This part concerns GaSe (R3m). Using rVV10 calculations in the unnamed code, I search for the share of Se replaced by Te at which its volume per atom is 25.7 Å³, give or take 0.3 Å³. For this question I am limited to the settings 0, 25, 50, 75 and 100 %, and I cannot place runs between them.

I started at 25 %, which gives 27.3 Å³. The value is too high so far. With only one point the direction is unknown, so next I calculated at 50 % and got 28.7 Å³.

Since the result moved away from the target, I reversed direction to 0 %. There the value is 25.6 Å³. With that, the target of 25.7 Å³ is met within the tolerance, after three runs in total. The runs, interpolated, give about 1.5 % as the setting for exactly 25.7 Å³.